For W3MoSe8 (Imm2), the question was at which biaxial strain in the (010) plane its minimum direct gap would equal 1.143 eV, to within 0.009 eV. Runs with PBE in CP2K 2026.2 were made to answer it. Before these calculations, the structures had been relaxed using PBE+D3(BJ). Only the settings -1.6, -0.8, 0, +0.8 and +1.6 % were available for the runs.

Starting at 0 %, the first result was 1.188 eV. Too high a value had been obtained, and with only one run the direction was unclear. At -1.6 %, the second run gave 1.097 eV. A straight line through the last two runs reached the target at about -0.79 %. The nearest available setting was -0.8 %, which gave 1.145 eV. The result lay within the tolerance of the target, so the search for 1.143 eV was complete after three runs.